**AlFe3 (Fm-3m): the biaxial strain in the (111) plane that gives a wanted orbital moment of the most magnetic element**

We searched for the biaxial strain in the (111) plane that brings the orbital moment of the most magnetic element of AlFe3 (Fm-3m) to 0.0516 μB within 0.0005 μB, using PBEsol in VASP. Runs are available only at -2, -1, 0, +1 and +2 %.

First result: 0.0539 μB, at 0 %. Since the value is too high and one run leaves the direction open, we test +1 % and get 0.0559 μB. From a straight line through the last two runs, the estimate is −1.2 %. The run at −1 %, nearest to it, gives 0.0515 μB. This lies close enough to the target of 0.0516 μB, and the search is complete after three runs.